Problem: find the biaxial strain in the (0001) plane at which the density of states near the Fermi level of ZrHfSe4 (R-3m) reaches 0.446 states/eV per atom within 0.008 states/eV per atom. The density of states near the Fermi level is calculated with PBEsol in VASP. Calculations are available only at the following settings: -3, -1.5, 0, +1.5 and +3 %.

Run 1: at +3 %, result 0.286 states/eV per atom. With +1.5 %, the next run gives 0.320 states/eV per atom. This setting was chosen because the first run, made at the outermost available setting, gave a value below the target, which leaves settings on one side only. The linear estimate based on the last two runs is −4.1 %. At −3 %, the nearest setting available, the result is 0.451 states/eV per atom. The tolerance is met, and no further runs are needed. The search took three runs.